**Progress on screening crystals of the Cu3Au type that contain silver by maximum zone-centre phonon frequency without LO shift**

Among 9 crystals of the Cu3Au type that contain silver, we are looking for a maximum zone-centre phonon frequency without LO shift of 190.11 cm⁻¹, within 2.00 cm⁻¹, calculating one candidate after another with PBE in SIESTA 5.4.2. Each candidate's mean atomic mass is known in advance, and the list is below.

| candidate | mean atomic mass (u) |
|---|---|
| TiAg3 | 92.9 |
| Fe3Ag | 68.9 |
| Ag3Pt | 129.7 |
| VAg3 | 93.6 |
| NiAg3 | 95.6 |
| InAg3 | 109.6 |
| HfAg3 | 125.5 |
| AlAg3 | 87.6 |
| Ag3Sb | 111.3 |

Previous calculations on crystals of the Cu3Au type that contain silver show a pattern: where the mean atomic mass is higher, the maximum zone-centre phonon frequency without LO shift is mostly lower. This steers our choice.

Starting with Fe3Ag, we get a maximum zone-centre phonon frequency without LO shift of 299.40 cm⁻¹.

To bring the value down to the target, we chose a crystal with a higher mean atomic mass, namely Ag3Sb at 111.3 u. The result is 138.00 cm⁻¹.

Going by a linear estimate from the last two results, the target lies at a mean atomic mass of about 97.6 u. The best match left is NiAg3 at 95.6 u, giving 189.02 cm⁻¹.

This is the one we were looking for, found after three runs.